Here it is shown how one of 9 crystals that contain zinc can be found with an elastic constant C12 within 0.8 GPa of 66.5 GPa. Each calculation is made with PBEsol+D3(BJ) in SIESTA 5.4.2 and covers a single candidate.

From earlier calculations, the formation energy is already available for every candidate. These values are shown below.

\begin{tabular}{lr}
\hline
candidate & formation energy (eV/atom) \\
\hline
Zn2PBr (P3m1) & -0.2525 \\
Zn4SeS3 (P-43m) & -0.7056 \\
Zn4Te3Se (P-43m) & -0.2154 \\
ZnAlAsSe (R3m) & -0.4479 \\
Ca2ZnN2 (I4/mmm) & -1.1161 \\
ZnSnO3 (R32) & -1.6455 \\
Zn2HgTe2Se (I-4m2) & -0.1770 \\
MgZnSe2 (P6\_3mc) & -0.8360 \\
MgZnSe2 (P3m1) & -0.8355 \\
\hline
\end{tabular}

The choice of candidates can be guided by earlier results for crystals that contain zinc. In those, the elastic constant C12 was mostly lower when the formation energy was higher.

To begin with, the elastic constant C12 of Zn2HgTe2Se is calculated. It is 33.0 GPa.

The value is too low. The next candidate is therefore ZnAlAsSe, whose formation energy of −0.4479 eV/atom is lower, and 48.9 GPa is found for it.

The next candidate is chosen with a straight line through the last two results, which meets the target at a formation energy of about −0.7478 eV/atom. This is closest to Zn4SeS3 (−0.7056 eV/atom), which gives 66.5 GPa.

With this crystal the target is reached, so no further candidates need to be calculated.